This section searches 14 crystals of space group Pm for a maximum zone-centre phonon frequency without LO shift of 955.35 cm⁻¹ ± 30.00 cm⁻¹. Calculations use MACE-MPA-0 in MACE, one candidate at a time. The mean nearest-neighbour distance of each candidate is known from earlier calculations:

| candidate | mean nearest-neighbour distance (Å) |
|---|---|
| ZnGa2In2CdO8 | 2.0343 |
| NiCuAg4Sn2 | 2.8057 |
| Y3Sc4InN8 | 2.2903 |
| Zr2HfTiSi4 | 2.5494 |
| Co3Pd3Si2Ge | 2.3272 |
| NaAgH2O2 | 1.4716 |
| Cs2Y2S3O | 2.7420 |
| NiPtRu2Ge4 | 2.4537 |
| Al3CoNiCu | 2.4826 |
| HfNb2NiSi4 | 2.4362 |
| HfSi4GeN8 | 1.7661 |
| Nb2W2Si7Ge | 2.6170 |
| Hf3PtSi4 | 2.5428 |
| CoCuSiGe | 2.3221 |

Earlier results for crystals of space group Pm show that those with a larger mean nearest-neighbour distance mostly have a lower maximum zone-centre phonon frequency without LO shift. This guides the choice of candidates. The first candidate is Cs2Y2S3O. Its maximum zone-centre phonon frequency without LO shift is 367.34 cm⁻¹. Since the value is below the target, Al3CoNiCu is chosen for its smaller mean nearest-neighbour distance (2.4826 Å). Result: 349.87 cm⁻¹. For Al3CoNiCu, the deviation from the target increased despite the trend in mean nearest-neighbour distance. The rule of thumb does not hold in every case. Since the value is below the target, Y3Sc4InN8 is chosen for its smaller mean nearest-neighbour distance (2.2903 Å). Result: 613.28 cm⁻¹. A straight line through the last two results puts the target at a mean nearest-neighbour distance of about 2.0406 Å. Of the candidates left, ZnGa2In2CdO8 comes nearest, at 2.0343 Å, and it gives 588.41 cm⁻¹. With ZnGa2In2CdO8, the search moved away from the target, showing that mean nearest-neighbour distance is not all that counts. Since the value is below the target, HfSi4GeN8 is chosen for its smaller mean nearest-neighbour distance (1.7661 Å). Result: 956.02 cm⁻¹. This crystal is the one that was looked for.